## GaP (zinc blende): adjusting the strain along [110] under uniaxial stress to obtain a set density

This search looked for the strain along [110] under uniaxial stress that gave GaP (zinc blende) a density of 3.98 g/cm³, within 0.01 g/cm³. The density was calculated with PBE+D3, using SIESTA 5.4.2. Because runs were possible at 0, +1.5, +3 and +4.5 % only, the search was restricted to this set of settings.

I started at 0 %, which gave 4.01 g/cm³.

At this point the value was too high. From physics, stretching a crystal usually lowers its density. Following this, +1.5 % was run next and gave 3.98 g/cm³.

The result was within the tolerance, and the search ended here after two runs.